For MgBe2N2 (P-3m1), the strain along [0001] under uniaxial stress is sought at which a band gap of 3.915 eV is obtained, with a tolerance of 0.008 eV. All runs were carried out with PBEsol in GPAW 26.7.0. Runs are possible at -1, -0.5, 0, +0.5 and +1 % only, and no other settings were considered.

At 0 %, a value of 3.996 eV is obtained.

This value is too high. Since a single run does not show in which direction the setting must be changed, a second calculation is performed at +0.5 %, which gives 3.957 eV.

A linear estimate from the last two runs places the target at about +1.04 %. The calculation is therefore performed at +1 %, the closest available setting, and yields 3.918 eV.

This result meets the target within the tolerance. The search was accordingly concluded, three runs having been made in all.

A complete list of the runs, arranged in the sequence in which they were carried out, is given in the table below.

```
strain (%)  band gap (eV)
0                   3.996
0.5                 3.957
1                   3.918
```